The aim here is to find the pressure at which Cu2ZnSnSe4 (I-42m) has a maximum zone-centre phonon frequency without LO shift of 245.4 cm⁻¹, within 2.0 cm⁻¹. The maximum zone-centre phonon frequency without LO shift was calculated with MACE-MPA-0 in MACE. The setting can take only the values 0, 2, 4, 6 and 8 GPa, and no other values were available for the calculations.

At 4 GPa, the first calculation yields 231.4 cm⁻¹. The result is too low, but with only one point the direction of change is unknown. A second run at 2 GPa gives 221.3 cm⁻¹.

Fitting a straight line to the last two points gives an estimate of about 6.8 GPa. The next run is at the nearest available setting, 6 GPa, and gives 241.0 cm⁻¹. This moved toward the target but fell short of it. Going further, to 8 GPa, gives 250.4 cm⁻¹. The target of 245.4 cm⁻¹ lies between the results for the neighbouring settings 6 GPa and 8 GPa, but neither result is within the tolerance. The closest is 6 GPa, with 241.0 cm⁻¹. A straight line between the two results reaches the target at about 6.9 GPa.